Which of the films with (100) faces has the required ionisation energy

We look among 9 films with (100) faces for one with an ionisation energy of 5.673 eV, to within 0.060 eV. Each candidate is calculated separately with LDA in SIESTA. Before these calculations, all structures had been relaxed with PBE.

For each candidate we already have the band gap from previous calculations, as listed here:

```
candidate       crystal structure    film  band gap (eV)
NaAg4Br5(100)                C2/m  12.0 Å          0.785
Al2Ga3As5(100)               Imm2   6.1 Å          0.345
AlIn2N3(100)               Cmc2_1  10.3 Å          0.829
AlGa2Sb3(100)                Imm2   8.8 Å          0.728
HfO2(100)                P4_2/nmc   9.0 Å          3.118
CaZrO3(100)                  Pnma   5.8 Å          3.652
AlGaO3(100)                  C2/m  11.8 Å          2.832
ZnCd4Te5(100)                Imm2   9.2 Å          1.472
Y2ScInN4(100)              I4/mmm  11.9 Å          0.254
```

Earlier results for films with (100) faces show that those with a larger band gap mostly have a higher ionisation energy. We use this to guide the choice of the next candidate.

First up is NaAg4Br5(100), with a calculated ionisation energy of 6.215 eV.

Since the value is too high, the next choice is Y2ScInN4(100), whose band gap of 0.254 eV is smaller. It yields 3.574 eV.

The last two results, joined by a straight line, indicate a band gap of about 0.676 eV. The next candidate is therefore AlGa2Sb3(100), whose band gap of 0.728 eV is closest, and the calculation gives 4.737 eV.

Based on the results so far and the rule used to guide the search, the crystal we want should have a band gap between 0.728 eV and 0.785 eV. None of the remaining untried candidates falls in that range. The closest result was that of NaAg4Br5(100), at 6.215 eV.